I ask which of 8 crystals that contain gallium has a band gap of 2.39 eV, within 0.10 eV, and calculate the band gap for one candidate at a time with PBEsol0 in the unnamed code. The structures used here had been relaxed beforehand with PBEsol, not with the method of the calculations themselves. I list the candidates with their mean atomic mass, which is known in advance.

```
candidate,structure,mean atomic mass (u)
Sc4AlGaN6,C2/m,30
Ga4InN5,R-3m,46
AlGa5N6,R3,38
Sc2AlGaSiO8,Cm,26
GaInN2,Cm,53
ScGaN2,P3m1,36
GaAlN2,P3m1,31
LuGaO3,Cm,59
```

For crystals that contain gallium, earlier results show that a smaller band gap mostly comes with a higher mean atomic mass. This guides my choice among the candidates. The first candidate is AlGa5N6, and its band gap comes out as 4.23 eV. That is too high, so I turn to a crystal with a higher mean atomic mass: GaInN2, whose mean atomic mass is 53 u. It gives 2.19 eV. Since the result lies below the target, I choose a candidate with a lower mean atomic mass. It is Ga4InN5 (46 u), and the result is 2.38 eV. With this result the crystal matches the target, and I stop.